The question here is at which biaxial strain in the (0001) plane the mean nearest-neighbour distance of Zr2Ti4NbN7 (R-3m) reaches 2.1875 Å, within 0.0007 Å. Calculations with PBE in VASP are used to answer it. Within this work, runs are possible at 0, +0.5, +1 and +1.5 % and at no other settings.

With 0 % as the first setting, the result is 2.1785 Å. It is known that stretching a crystal usually moves its atoms apart. With the present value too low, the next run therefore uses +0.5 %, which yields 2.1833 Å. From a straight line through the last two points, about +0.94 % should reach the target. Running at the nearest setting, +1 %, gives 2.1879 Å. The tolerance is satisfied at this point, which concludes the search.